The goal is a transverse speed of sound of 3.5 km/s, within 0.1 km/s. We test 13 crystals that contain aluminium one by one, using PBE in VASP 6.6.1.

The mean atomic mass is known for every candidate. It is listed below.

| candidate | structure | mean atomic mass (u) |
|---|---|---|
| YAl2InO6 | R3 | 35.4 |
| Al3Ni2Rh | P4/mmm | 50.2 |
| Al5GaN6 | R3 | 24.1 |
| Al2GaIn2Sb5 | Imm2 | 96.2 |
| InAlN2 | P4/mmm | 42.5 |
| Al2SbAs | Pmc2_1 | 62.7 |
| Sc3AlIn2N6 | C2/m | 39.6 |
| Al2SbAs | P-4m2 | 62.7 |
| Y2ScAlO6 | R-3 | 34.6 |
| Sc5AlN6 | P31m | 28.0 |
| GaAlN2 | P-4m2 | 31.2 |
| Al2SbAs | P3m1 | 62.7 |
| AlB3N4 | P-43m | 14.4 |

Among crystals that contain aluminium, those with a higher mean atomic mass mostly have a lower transverse speed of sound, according to earlier results. The search uses this trend.

For GaAlN2, the first candidate, the transverse speed of sound is 4.9 km/s. Too high, so a crystal with a higher mean atomic mass is tried: InAlN2, at 42.5 u, which gives 4.5 km/s. This is too high, so a crystal with a higher mean atomic mass is next: Al3Ni2Rh, with 50.2 u. It gives 3.5 km/s. This crystal is the one sought, and the search stops.